This search looks for the pressure at which the volume per atom of TiNbO4 (P-4m2) comes to 9.728 Å³, within 0.020 Å³, using PBEsol in Quantum ESPRESSO 7.5. For this question, the workflow performs runs at 0, 1.5, 3 and 6 GPa and at no intermediate setting.

We start at 1.5 GPa and obtain 9.972 Å³. The current result is too high, and pressure lowers the volume per atom. The next run therefore uses 3 GPa and yields 9.888 Å³. A straight line through the two latest results meets the target near 5.9 GPa, so the next run uses 6 GPa and returns 9.738 Å³. The target of 9.728 Å³ is met within the tolerance, so no further run is needed.

For reference, the following table lists the runs described above in chronological order.

| pressure (GPa) | volume per atom (Å³) |
|---|---|
| 1.5 | 9.972 |
| 3 | 9.888 |
| 6 | 9.738 |